## Search among crystals that contain bismuth for a specified maximum zone-centre phonon frequency without LO shift

This entry records the search for a crystal, among 11 crystals that contain bismuth, with a maximum zone-centre phonon frequency without LO shift of 430.25 cm⁻¹, within 20.00 cm⁻¹. The maximum zone-centre phonon frequency without LO shift is calculated with PBEsol in VASP 6.6.1, one candidate at a time. The following table lists the mean nearest-neighbour distance of the candidates, taken from previous calculations.

```
candidate      structure  mean nearest-neighbour distance (Å)
KBi2         cubic Laves                               3.5336
AlGaBi2           P4/mmm                               3.1858
SrBiIO2             Cmcm                               2.5301
Cu3Bi              Fm-3m                               2.7277
Cs2NaBiF6         P4/mmm                               2.3914
AlGa3Bi2As2           Cm                               2.5293
ScInBi2O6            R-3                               2.1706
Ga3InBiAs3          Amm2                               2.5031
PdBiSe             P2_13                               2.6414
AlInBi2            P-4m2                               2.7995
NiBiO3               R3c                               2.0213
```

Among crystals that contain bismuth, earlier results indicate that a larger mean nearest-neighbour distance mostly goes with a lower maximum zone-centre phonon frequency without LO shift. The choice of candidates follows this trend. The initial calculation, for ScInBi2O6, returns 636.12 cm⁻¹. With the value too high, PdBiSe is chosen next for its larger mean nearest-neighbour distance of 2.6414 Å. The calculation returns 181.43 cm⁻¹. From the last two results, a linear estimate suggests a mean nearest-neighbour distance of about 2.3838 Å. The nearest candidate still available is Cs2NaBiF6, with a mean nearest-neighbour distance of 2.3914 Å. It returns 422.91 cm⁻¹. The deviation from the target is within the tolerance, which identifies this crystal as the one sought.